## Target defect formation energy among indium vacancies

Which of 14 indium vacancies has a defect formation energy of 1.843 eV within 0.100 eV is determined by MACE-MPA-0 calculations in MACE 0.3.16, one candidate at a time.

From earlier calculations, the candidates have the following outward shifts of the neighbours.

| candidate | crystal structure | defect | mean outward shift of neighbours (Å) |
|---|---|---|---|
| In2SbAs | R3m | In vacancy (next to 1 As and 3 Sb), cell of 27 atoms | -0.43 |
| Zr4AlInN2 | P-6m2 | In vacancy, −2% biaxial strain in the (0001) plane, cell of 31 atoms | 0.00 |
| In5Sb2AsP2 | Cm | In vacancy (site 2 of 5), cell of 29 atoms | -0.61 |
| InCuO2 | R-3m | In vacancy, cell of 27 atoms | 0.27 |
| InCuSe2 | P-4m2 | In vacancy, cell of 31 atoms | -0.19 |
| ScInN2 | P3m1 | In vacancy, −2% biaxial strain in the (0001) plane, cell of 35 atoms | 0.16 |
| In2Pt | antifluorite | In vacancy, cell of 23 atoms | 0.09 |
| Ga2InAs3 | Cm | In vacancy, +0.8% biaxial strain in the (10-10) plane, cell of 23 atoms | -0.38 |
| Ba4Mg2In2Si3Ge | Fmm2 | In vacancy, cell of 23 atoms | 0.06 |
| Sc2InN3 | C2/m | In vacancy, cell of 23 atoms | 0.09 |
| AlInCdO4 | Cm | In vacancy, −1.6% biaxial strain in the (11-20) plane, cell of 27 atoms | 0.24 |
| GaInS2 | – | In vacancy, sheet, cell of 35 atoms | -0.44 |
| InAs | wurtzite | In vacancy, +2% biaxial strain in the (0001) plane, cell of 35 atoms | -0.26 |
| Ga2In3As5 | Imm2 | In vacancy (site 1 of 2), cell of 29 atoms | -0.34 |

Earlier results for indium vacancies show that those with a larger outward shift of the neighbours mostly have a higher defect formation energy, which guides the choice. The In vacancy in InAs comes first and gives 2.134 eV. This is too high, so a crystal with a smaller outward shift of the neighbours is next: the In vacancy in Ga2In3As5, at -0.34 Å. It gives 1.968 eV. Linear estimation from the last two results suggests an outward shift of the neighbours near -0.40 Å. Among the remaining crystals, the In vacancy in Ga2InAs3 with -0.38 Å is closest and gives 1.789 eV. This is within tolerance of the target, 1.843 eV, so this crystal is the one sought. The search took three runs.